## Screening crystals of four elements by density

Which of 12 crystals of four elements has a density of 4.47 g/cm³, within 0.20 g/cm³? The density is calculated one candidate at a time with PBEsol in VASP.

We already have the mean atomic mass for every candidate, as follows.

```
candidate           mean atomic mass (u)
Mg3ZnSi4N8 (P1)                     22.7
CdPbSeS (P4/mmm)                   107.7
La4Mn3FeSi4 (Pmm2)                  74.1
KNaSb2O6 (R3)                       40.2
ZrHfTi2N4 (I-4m2)                   52.7
Ba2LaRuO6 (C2/m)                    61.1
BaSn2PbS6 (P4/mmm)                  77.4
TaNbO4F2 (Pmmm)                     47.0
ZrGa2PbO6 (R32)                     53.4
BaHg2Si2S7 (Pc)                     68.3
In5Au3Sn3Sb (Amm2)                 136.9
VBeAg2Se4 (I-4)                     73.9
```

For crystals of four elements, a higher mean atomic mass mostly goes with a higher density. The choice of candidate follows this. We start with TaNbO4F2, which gives 5.16 g/cm³. The value is above the target, so we pick a lower mean atomic mass. KNaSb2O6 has 40.2 u and gives 4.58 g/cm³. This crystal matches the target. No further candidates are needed.